Sought: the share of Bi replaced by Sb at which Bi2Te3 (C2/m) has a density of 7.2 g/cm³, within 0.1 g/cm³. Calculated with PBE+D3(BJ) in GPAW. The available settings are limited to 0, 25, 50, 75 and 100 %.

The search starts at 100 %, with a result of 6.5 g/cm³.

Because the first run, at the end of the range, already came out too low, the search moves to the remaining side and continues with 50 %: 7.2 g/cm³.

This is within the tolerance. The search is complete after two runs.